We searched for the shear strain between [100] and [001] that brought the band gap of Ba4Sn5PbO15 (P4/mmm) to 0.57 eV, within 0.01 eV, using PBE calculations performed with CP2K. These calculations were performed on structures previously relaxed with r2SCAN. The grid of settings comprised 0, +2.25, +4.5 and +6.75 % only.

At 0 %, the initial calculation yielded 0.70 eV. Since the result from the extreme setting used first was too high, all remaining candidates lay on one side of it. The run with +2.25 % followed and yielded 0.68 eV.

The change was in the right direction but insufficient. Continuing to +4.5 % gave 0.64 eV. A linear estimate from the last two runs placed the target near +8.4 %, so the next run was made at +6.75 %, the closest available setting. It gave 0.57 eV. This lay close enough to the target of 0.57 eV, and the search stopped after four runs.